We search for the pressure that sets the volume per atom of K2S (antifluorite) to 30.69 Å³ within 0.40 Å³. Each run uses PBE+D3 in SIESTA. Calculations are available only at 0, 2, 4, 6 and 8 GPa.

At 0 GPa, the first calculation yields 33.62 Å³. The result to date is too high. The next step follows from the fact that pressure lowers the volume per atom. Setting 4 GPa gives 29.08 Å³. A linear estimate from the last two runs points to about 2.6 GPa. We run the closest available setting, 2 GPa. This yields 30.94 Å³. This is within the tolerance, so no further run is needed.